**Control of the band gap of BaZr2SnO6 (Pmm2) by the biaxial strain in the (010) plane**

Calculations with PBE in Quantum ESPRESSO are used to find the biaxial strain in the (010) plane that brings the band gap of BaZr2SnO6 (Pmm2) to 2.790 eV, within 0.006 eV. Calculations are available only at the following settings: -3.6, -2.4, -1.2 and 0 %.

A first run is made at 0 %. It gives 2.914 eV.

A value that is too high at an extreme setting leaves one direction open. The search moves to −2.4 %, which gives 2.845 eV.

The last two runs, joined by a straight line, meet the target at about −4.3 %. The run at −3.6 %, the nearest available, gives 2.789 eV.

With this value inside the tolerance, the search is complete after three runs.